Screening crystals that contain phosphorus for a target minimum direct gap

Which of 10 crystals that contain phosphorus has a minimum direct gap of 0.7 eV, within 0.1 eV? Runs with PBEsol in the unnamed code test one candidate at a time.

For each candidate, earlier calculations provide the formation energy. These values are listed below.

| candidate | structure | formation energy (eV/atom) |
|---|---|---|
| B3P2N | Cmc2_1 | -0.4644 |
| GaPO4 | I-4 | -2.1788 |
| Al5GaAs3P3 | P3m1 | -0.4725 |
| Al3GaAsP3 | Pmm2 | -0.4931 |
| Ga3In4AsP6 | Cm | -0.2689 |
| AlGaSbP | Pmm2 | -0.2356 |
| Al3In2As2P3 | R3m | -0.3650 |
| Al5SbAs2P2 | Imm2 | -0.3977 |
| Na3PO4 | Pnma | -2.2138 |
| AlGa2AsP2 | C222_1 | -0.4205 |

The choice uses a trend seen before in crystals that contain phosphorus. Crystals of this kind with a higher formation energy mostly have a smaller minimum direct gap. The search starts with Al3GaAsP3. Result: 1.4 eV. Above the target. Next candidate: AlGaSbP, with a higher formation energy of -0.2356 eV/atom. Result: 0.3 eV. A straight line through the last two results puts the target at a formation energy of about -0.3292 eV/atom. Of the candidates left, Al3In2As2P3 comes nearest with -0.3650 eV/atom, and it gives 1.0 eV. A straight line through the last two results puts the target at a formation energy of about -0.3095 eV/atom. Closest among those left is Ga3In4AsP6 (-0.2689 eV/atom), which gives 0.7 eV. This is the crystal we were looking for. No further candidate is needed.